This search seeks the number of layers for which the ionisation energy of MoTe2 (P6_3/mmc) equals 5.139 eV within 0.007 eV. All runs are LDA calculations in GPAW. All crystal structures had previously been relaxed using rev-vdW-DF2. Only the settings 1, 2, 3 and 4 layers are available for calculation.

A first calculation at 3 layers gives 5.033 eV.

This value is too low. One run does not show which way to move, so a second run is made at 1 layer. It gives 5.138 eV. The target is met within the tolerance. The search ends with this run.